Question: at which biaxial strain in the (0001) plane does the mean nearest-neighbour distance of Ti3P2S3 (P-62m) reach 2.4194 Å, within 0.0010 Å? Calculations with PBE in Quantum ESPRESSO 7.5 answer it. The only available settings are -1.5, -1, -0.5 and 0 %.

A first run at 0 % yields 2.4434 Å.

The value so far is too high. Since stretching a crystal usually moves its atoms apart, the next run uses -0.5 %, which gives 2.4372 Å.

A straight line through the last two runs reaches the target at about -1.94 %. The nearest available setting, -1.5 %, gives 2.4188 Å.

That is close enough to the target of 2.4194 Å, and the search stops after three runs.

For reference, here are all runs described above, in the order they were made:

\begin{tabular}{lr}
\hline
strain (\%) & mean nearest-neighbour distance (Å) \\
\hline
0 & 2.4434 \\
-0.5 & 2.4372 \\
-1.5 & 2.4188 \\
\hline
\end{tabular}